### Selecting one of the crystals that contain bismuth by its elastic constant C44

The question here is which of 10 crystals that contain bismuth has an elastic constant C44 of 44 GPa, to within 1 GPa. I calculated the elastic constant C44 of the candidates one after another with PET-OMat-S, using UPET 0.3.1. From earlier calculations, I compiled the volume per atom of all candidates, as listed below.

| candidate | volume per atom (Å³) |
|---|---|
| GaInBiSb (R3m) | 35.165 |
| Cu2BiSb (P-6m2) | 20.768 |
| Nb2BiAsS4 (P-3m1) | 20.878 |
| Sn5Bi (R-3m) | 31.721 |
| Ga3BiSbP (P3m1) | 28.051 |
| Li2BiSbO6 (P4/m) | 12.476 |
| Ga2InBiAs2 (P3m1) | 28.728 |
| CuAuSnBi (P3m1) | 22.926 |
| MgMnBi (half-Heusler) | 23.949 |
| YCd4BiO4 (P4/mmm) | 19.144 |

Within crystals that contain bismuth, earlier calculations show that the elastic constant C44 mostly moves against the volume per atom, such that a larger volume per atom means a lower elastic constant C44. The search followed this trend.

1. I began with Sn5Bi and found an elastic constant C44 of 20 GPa.
2. The result lies below the target, which calls for a smaller volume per atom. I took YCd4BiO4, at 19.144 Å³, and its calculation gave 28 GPa.
3. The value falls short of the target. I therefore chose a candidate with a smaller volume per atom, namely Li2BiSbO6 (12.476 Å³), and obtained 44 GPa.

This crystal is therefore the one I was looking for.